Search among crystals that contain gold for a target effective electron mass

This entry searches 14 crystals that contain gold for an effective electron mass of 0.177 mₑ within 0.040 mₑ. Each candidate is calculated in turn with PBEsol in VASP 6.6.1.

Earlier calculations give the band gap of each candidate, listed below.

\begin{tabular}{lrr}
\hline
candidate & structure & band gap (eV) \\
\hline
Ga2CuAuS4 & I-4 & 0.405 \\
Al4Ag3AuO8 & Imm2 & 0.898 \\
Cs2AgAuO2 & C2/m & 1.461 \\
LaAuO2 & Pnnm & 2.106 \\
AuSbP2O7 & C2 & 1.882 \\
Rb2Au2ICl5 & P1 & 0.394 \\
TiGaAu & half-Heusler & 0.645 \\
ZrCdAu6SeS5 & P1 & 0.473 \\
ZrCdAu6Se4S2 & P1 & 0.365 \\
Au2SeC2SN2 & Pm & 1.717 \\
K2ScAuCl6 & Fm-3m & 1.878 \\
K10Au2As3P & P3m1 & 0.414 \\
Ca2AuBrO2 & R-3m & 2.788 \\
NaAuH2S2 & Pm & 1.040 \\
\hline
\end{tabular}

Among crystals that contain gold, a larger band gap has mostly gone with a larger effective electron mass in earlier results. The choice of the next candidate relies on this, within crystals that contain gold only.

The first candidate is Au2SeC2SN2, with an effective electron mass of 1.213 mₑ.

The result exceeds the target. Next is Rb2Au2ICl5, whose band gap is smaller at 0.394 eV, and it gives 0.152 mₑ.

This crystal is the one sought, and the search ends after two runs.